Identification of a crystal of prescribed ionisation energy among films that contain sulfur

An ionisation energy of 4.354 eV, to within 0.080 eV, is sought among 12 films that contain sulfur. One candidate at a time is calculated with TPSS in VASP 6.6.1. Prior to these calculations, all structures were relaxed using PBEsol.

For each candidate, the band gap from earlier calculations is given in the table below.

```
candidate       crystal structure                     film  band gap (eV)
Ti2SO3(001)                     –    9 Å, S at the surface           2.08
BaSn2PbS4(010)                  –  12 Å, Pb at the surface           1.88
CdHg2S3(11-20)               P3m1                    8.3 Å           1.15
MgZn3SeS3(010)                 Cm                    3.9 Å           3.39
Pb3SeS2(10-10)              P-3m1                    7.3 Å           1.07
MgCd2S3(11-20)               P3m1                    4.1 Å           2.76
Pb2SeS(110)                P4/mmm                   12.0 Å           1.04
BeCdSeS(11-20)                R3m                    5.8 Å           2.40
BiS2(001)                    C2/m                   13.2 Å           1.25
PbS(001)                rock salt                   11.8 Å           1.28
Zn2SeS(11-20)                 R3m                    5.8 Å           2.25
BaSnS2(010)                     –  12 Å, Ba at the surface           1.91
```

Earlier results for films that contain sulfur show that a larger band gap mostly goes with a higher ionisation energy. This is used to guide the choice of candidates.

A first calculation is made for Ti2SO3(001), giving 7.252 eV. As the value lies above the target, Pb2SeS(110) is selected, having a smaller band gap of 1.04 eV. It gives 4.346 eV. The crystal looked for is thus identified, its result matching the target of 4.354 eV.